### Which biaxial strain in the (0001) plane gives WTeS (R3m) the mean nearest-neighbour distance I wanted

I wanted to find the biaxial strain in the (0001) plane at which WTeS (R3m) has a mean nearest-neighbour distance of 2.5276 Å, give or take 0.0007 Å, and used PBE+D3(BJ) in VASP to get there. For this I'm restricted to runs at -0.5, 0, +0.5 and +1 %.

My first run was at -0.5 %, which gives 2.5200 Å. The result so far is too low, and stretching a crystal usually moves its atoms apart. That points to +0.5 %, and the run there gave 2.5262 Å.

The change was in the right direction, just too small, so the next run was at +1 %, which gives 2.5295 Å. Between the neighbouring settings +0.5 % and +1 %, the result crosses 2.5276 Å, yet both miss the tolerance. The best I have is +0.5 %, at 2.5262 Å. If you draw a straight line between the two, it reaches 2.5276 Å at about +0.71 %.

The table below lists all of these runs in the order I ran them.

| strain (%) | mean nearest-neighbour distance (Å) |
|---|---|
| -0.5 | 2.5200 |
| 0.5 | 2.5262 |
| 1 | 2.5295 |